## Locating a target lattice parameter a for Zr4HfO10 (R-3m) by varying the pressure

Calculations with the unnamed code, using PBEsol, are employed to determine the pressure at which the lattice parameter a of Zr4HfO10 (R-3m) equals 3.56 Å to within 0.01 Å. Calculations are, however, available only at 0, 5, 10, 15 and 20 GPa, so the answer must be drawn from these settings alone.

The calculation at 15 GPa returns 3.52 Å. 5 GPa is the setting taken next. The reasoning is straightforward: the value is at present too low, and pressure usually shortens the lattice parameters. At 5 GPa the calculation gives 3.56 Å. The result lies within the tolerance, so no further runs are needed.